Using SevenNet-l3i5 calculations in SevenNet, one crystal at a time, we look among 10 crystals that contain tellurium for a formation energy of −0.402 eV/atom, within 0.050 eV/atom.

Each candidate is listed below together with its mean atomic mass, which is known beforehand.

```
candidate           mean atomic mass (u)
PdPtTe2 (P-3m1)                    139.2
Sc2GeTe2Se2 (Imm2)                  82.2
Zn3TeSeS (P3m1)                     72.5
ReSnTe2S2 (Imm2)                   104.0
MgZn4Te5 (R3m)                      92.4
LaTeO (Cmce)                        94.2
MgZnTe2 (Cmmm)                      86.2
MnCdTe2 (I-42d)                    105.6
Li2SnTeO6 (R3)                      35.6
Mg2HgTe2Se (P3m1)                   97.2
```

Among crystals that contain tellurium, earlier results show that a higher mean atomic mass mostly goes with a higher formation energy. This trend helps us decide which candidate to try next.

For Sc2GeTe2Se2, our first candidate, the result is −0.993 eV/atom. This is too low, so we turn to a crystal with a higher mean atomic mass: MnCdTe2, whose mean atomic mass is 105.6 u. It gives −0.293 eV/atom. From a linear estimate through the last two results, the target should lie at a mean atomic mass near 102.0 u. Of the candidates still open, ReSnTe2S2 at 104.0 u is nearest. It gives −0.296 eV/atom. The value lies above the target, so the next candidate should have a lower mean atomic mass. We take Mg2HgTe2Se, with 97.2 u, and obtain −0.728 eV/atom. We now check whether any candidate remains worth computing. The results collected so far, interpreted through the rule that guided the search, indicate that the wanted crystal has a mean atomic mass between 97.2 u and 104.0 u. Among the untried candidates there is none with a mean atomic mass in that range, so the search for −0.402 eV/atom ends here after four runs. The closest value we reached was −0.296 eV/atom, belonging to ReSnTe2S2.